Which share of Sc replaced by In gives CuScO2 (R-3m) the volume per atom I wanted

I wanted to find the share of Sc replaced by In at which CuScO2 (R-3m) has a volume per atom of 13.106 Å³, give or take 0.070 Å³, and used PBEsol in GPAW 26.7.0 to get there. The only settings I can do runs at are 0, 33.3, 66.7 and 100 %.

At 66.7 % the first calculation gives 13.342 Å³. That is too high, and one run doesn't tell me which way to go, so I made a second run at 0 %. It gives 12.583 Å³. The straight line through the last two results hits the target around 46 %. The closest setting is 33.3 %, and that gives 12.971 Å³. So the search ends without a match. The neighbours 33.3 % and 66.7 % straddle 13.106 Å³, and neither is close enough. I would report 33.3 %, which gave 12.971 Å³, and note that a linear estimate places the target near 45 %.